B3SbAs2 (P3m1): search over strain along [0001] under uniaxial stress for a target mean nearest-neighbour distance

I am searching for the strain along [0001] under uniaxial stress that brings the mean nearest-neighbour distance of B3SbAs2 (P3m1) to 2.0903 Å, within 0.0010 Å. Each run is a PBE calculation in GPAW 26.7.0. I can only run the calculations at -2.4, -1.6, -0.8 and 0 %.

The first run, at 0 %, gives 2.1072 Å. So far the result is too high. I know that stretching a crystal usually moves its atoms apart, so the next setting to try was -0.8 %. It gave 2.0985 Å. Drawing a straight line through the last two points puts the target near -1.55 %. At -1.6 %, the nearest available, the result is 2.0907 Å. Close enough to 2.0903 Å. Search done.